Target: a volume per atom of 29.874 Å³, within 0.020 Å³, for Sb2Te2Se (R-3m). Setting varied: biaxial strain in the (0001) plane. Method: MACE-MPA-0+D3(BJ) in MACE. No setting other than 0, +0.75, +1.5 and +2.25 % can be run.

Run one, at 0 %: 29.824 Å³. The value so far is too low. Since stretching a crystal usually gives it more volume, the next run uses +1.5 %, which gives 30.042 Å³. The target lies between the results at 0 % and +1.5 %, so the next run is at +0.75 %. It gives 29.939 Å³. Between 0 % and +0.75 % the result crosses 29.874 Å³, yet neither setting falls within tolerance. The nearer of the two is 0 %, giving 29.824 Å³. Interpolating linearly between them gives about +0.33 % for the target.

All runs described above are listed below in the order they were made.

```
strain (%)  volume per atom (Å³)
0                         29.824
1.5                       30.042
0.75                      29.939
```